We wish to know the biaxial strain in the (001) plane at which the density of Si3Ge3N8 (Imm2) comes to 5.455 g/cm³, give or take 0.008 g/cm³. Calculations with PBEsol, carried out in GPAW 26.7.0, will settle the question. We are restricted to the settings -2.25, -1.5, -0.75 and 0 %, since runs are possible at these and at no others.

Starting at 0 %, the result is 5.353 g/cm³.
Our value is too low at this stage. Since stretching a crystal usually lowers its density, the next setting to try is -0.75 %, and it gives 5.402 g/cm³.
A straight line through the last two runs reaches the target at about -1.56 %. The nearest available setting is -1.5 %, which gives 5.452 g/cm³.
That result is close enough to the target of 5.455 g/cm³, and the search ends after three runs.